This search covers 12 crystals of space group P-3m1. The goal is a formation energy of -0.38 eV/atom within 0.09 eV/atom, and candidates are calculated one after another using PBE in Quantum ESPRESSO 7.5. For each candidate we already have the mean nearest-neighbour distance from previous calculations, as listed here:

```
candidate   mean nearest-neighbour distance (Å)
SrMg2Si2                                 2.8224
BaSrMn2O6                                2.0895
Ga3InCu4O8                               1.9147
K3LiCr2O8                                1.9314
Ni2HgSe3                                 2.4184
WMo5N6                                   2.1744
PdPt                                     2.7591
ScInCu2O4                                1.9235
LiAuSi2B2                                2.2408
ScGaCu2O4                                1.9075
NiCu2Ag                                  2.5470
AlCoRh2                                  2.5817
```

For crystals of space group P-3m1, previous results indicate that the formation energy mostly rises with the mean nearest-neighbour distance: a larger mean nearest-neighbour distance tends to mean a higher formation energy. The choice of candidate follows this trend.

First up is BaSrMn2O6, with a calculated formation energy of -2.25 eV/atom. The result falls short, so we pick PdPt, with a larger mean nearest-neighbour distance of 2.7591 Å. Its result is 0.03 eV/atom. A straight line through the last two results suggests a mean nearest-neighbour distance near 2.6387 Å. AlCoRh2, at 2.5817 Å, is the nearest remaining candidate and yields -0.30 eV/atom. That meets the requirement, and this crystal is the one the search was after. The search took three runs.